To find out which pressure brought the lattice parameter c of Ta3VO10 (Pm) to 12.84 Å (within 0.02 Å), I did a series of calculations in MACE with MACE-MPA-0. Runs were possible at 0, 5, 10, 15 and 20 GPa and at no other settings.

The first run, at 5 GPa, gave 12.81 Å.

The result so far was too low, and pressure usually shortens the lattice parameters. That pointed to 0 GPa as the next setting, which gave 12.89 Å.

No setting hit the target. The results for 0 GPa and 5 GPa, which are neighbours among the available settings, bracketed 12.84 Å, but neither was within the tolerance. The closest was 5 GPa at 12.81 Å, and a straight line between the two results reaches the target at about 3.1 GPa.